# Pressure required for a given basal-plane lattice thermal conductivity at 300 K in Al4C3 (R-3m)

The pressure at which Al4C3 (R-3m) attains a basal-plane lattice thermal conductivity at 300 K of 28.3 W/(m K), within 0.4 W/(m K), is sought through calculations with PET-OMat-S in UPET 0.3.1. Results are available solely for 0, 2, 4 and 8 GPa.

The search starts at 2 GPa, with 26.9 W/(m K). To learn which way raises the value, which is too low, a second run at 0 GPa follows, with 24.5 W/(m K). By a straight line through the two latest runs, the target lies at about 3.2 GPa, so 4 GPa is next, giving 29.1 W/(m K). The target of 28.3 W/(m K) falls between the results of the neighbouring settings 2 GPa and 4 GPa, and the search ends without a setting that meets it. Linear interpolation suggests about 3.3 GPa. Of the two, 4 GPa is closer, with 29.1 W/(m K).